Calculations with PET-OMAD-S in UPET 0.3.1, carried out for one candidate at a time, are used to find which of 12 crystals of the NiAs type has a Young's modulus of 385 GPa within 10 GPa. The table below lists the mean nearest-neighbour distance of each candidate, taken from earlier calculations.

```
candidate  mean nearest-neighbour distance (Å)
GeTe                                      2.97
TiO                                       2.14
YTe                                       3.06
VN                                        2.05
InP                                       2.75
PtBi                                      2.81
HfN                                       2.25
HgTe                                      3.03
ScTe                                      2.91
PdGe                                      2.55
ZrSi                                      2.73
NiSb                                      2.57
```

Earlier calculations on crystals of the NiAs type indicate that mean nearest-neighbour distance and Young's modulus mostly move in opposite directions: a larger mean nearest-neighbour distance usually accompanies a lower Young's modulus. The candidates are chosen accordingly.

1. Calculated first, HgTe has a Young's modulus of 15 GPa.
2. A result below the target calls for a crystal with a smaller mean nearest-neighbour distance. The next candidate, HfN (2.25 Å), gives 380 GPa.

With its result inside the tolerance, this crystal is the one sought, and no further candidates are examined.